The pressure is varied until the volume per atom of SrLa2Sn3O9 (P-3m1) comes to 14.11 Å³, within 0.06 Å³. The runs use PBEsol in VASP. A run can be set up at 0, 2.5, 5 and 10 GPa, but not at any other setting.

At 10 GPa, the first value is 13.31 Å³.

The current result is too low, and pressure lowers the volume per atom. The search therefore continues with 2.5 GPa, which gives 14.09 Å³.

This is within the tolerance. The search is complete.